The question is at which thickness of a film with (11-20) faces the ionisation energy of B2PN (P3m1) reaches 5.279 eV, within 0.030 eV. Calculations with PBE in CP2K 2026.2 answer it. Each run must use one of the settings 4.3, 5.8, 7.2 and 8.7 Å.

Starting at 4.3 Å gives a value of 5.421 eV. The first setting tried was the outermost one available. The value it produced was too high. Only one direction is left open. The next run uses 7.2 Å and returns 4.917 eV. The target falls between the runs at 4.3 Å and 7.2 Å. The next run is placed at 5.8 Å. The result is 5.259 eV. This is close enough to the target. No further runs are needed.